The shear strain between [010] and [100] required for a target mean nearest-neighbour distance of TiVMn2B2 (Fmm2)

The task is to find the shear strain between [010] and [100] at which TiVMn2B2 (Fmm2) has a mean nearest-neighbour distance of 2.219 Å, within 0.001 Å, using SevenNet-l3i5 in SevenNet 0.13.0. Calculations are available only at the following settings: 0, +1.5, +3 and +4.5 %.

The first run, at 0 %, gives 2.225 Å.

A value that is too high at an extreme setting leaves one direction open. The search moves to +3 %, which gives 2.212 Å.

A straight line through the two latest runs gives about +1.4 %. Rounded to the nearest setting, +1.5 %, the run yields 2.219 Å.

The target of 2.219 Å is thus met within the tolerance, and the search stops here.